Goal: among 14 crystals of space group P-1, one with a volume per atom of 28.121 Å³, within 0.600 Å³. I run PET-OMAD-S in UPET 0.3.1 on the candidates one after the other.

I list the known mean atomic mass of every candidate here:

```
candidate      mean atomic mass (u)
RuSb4                         117.6
TaVSe5                         89.5
K4PbO4                         47.5
Sb4Te3Se3                     110.7
AlGa3As2P2                     56.0
RuAs4                          80.2
Na4PbO4                        40.4
Na4GeO4                        25.4
WSnTe2Se2                     119.3
RuP4                           45.0
CuWO4                          51.9
Ba4ZrHf3S12                    78.0
SrC2                           37.2
Hf4ZnAl4Ga2Ag                  94.5
```

I go by a trend among crystals of space group P-1: a higher mean atomic mass usually comes with a larger volume per atom. The first candidate is Na4PbO4, and its volume per atom comes out as 15.742 Å³. Too low. I moved to RuSb4, whose mean atomic mass is higher (117.6 u), and got 25.116 Å³. The result is below the target, so I picked WSnTe2Se2, with a higher mean atomic mass of 119.3 u. Result: 28.151 Å³. Good enough: this crystal meets the target, and it took three runs.